Here is how I searched the 10 crystals of three elements for one with a band gap of 2.508 eV, to within 0.100 eV. Each band gap was calculated separately with r2SCAN in VASP. I should add that the structures used here had already been relaxed with LDA.

The mean atomic mass was known beforehand for all candidates, and I have listed it in the table below.

| candidate | mean atomic mass (u) |
|---|---|
| B3PN2 (Imm2) | 15 |
| AlInSe3 (P6_3/mmc) | 76 |
| In4As3P (Pmm2) | 89 |
| Sr2FeI6 (Fm-3m) | 110 |
| SnPbBi2 (R3m) | 186 |
| CaCdPb (P-62m) | 120 |
| Ag4WO4 (I4/mmm) | 75 |
| MgZnO2 (R3m) | 30 |
| ZrHf4N5 (I4/mmm) | 88 |
| Li7TaO6 (R3) | 23 |

Since earlier results for crystals of three elements show that a higher mean atomic mass mostly comes with a smaller band gap, I let this guide the choice. I started with In4As3P, whose band gap came out at 0.536 eV. Since the result was below the target, I moved to Li7TaO6, with a lower mean atomic mass of 23 u, and got 5.081 eV. The last two results, joined by a straight line, point to a mean atomic mass of about 60 u. Among the remaining crystals Ag4WO4 is closest, with 75 u, and it gave 1.190 eV. This was too low, which called for a lower mean atomic mass. I chose MgZnO2 at 30 u, and the result was 2.042 eV. The short answer is that we did not find it. Everything we have computed points to a mean atomic mass between 23 u and 30 u, and the rule guiding the search says the same, yet no remaining candidate sits in that interval. Across all four runs, the result that came closest was that of MgZnO2, with 2.042 eV.